At which strain along [001] under uniaxial stress does the minimum direct gap of ZrHfTiGeO8 (I-4) come to 3.38 eV, within 0.01 eV? Calculations with PBEsol in GPAW answer this. The set of permitted settings is -1.5, -0.75, 0, +0.75 and +1.5 %. Runs outside this set are not possible.

A first calculation at 0 % returns 3.46 eV. Too high. To establish the direction, the next run is at +1.5 %, which gives 3.48 eV. Since the last step moved away from the target, the next setting is -0.75 %, on the other side. The result is 3.44 eV. Continuing in the same direction, the run at -1.5 % gives 3.39 eV. The result meets the target of 3.38 eV within tolerance. The search ends after four runs.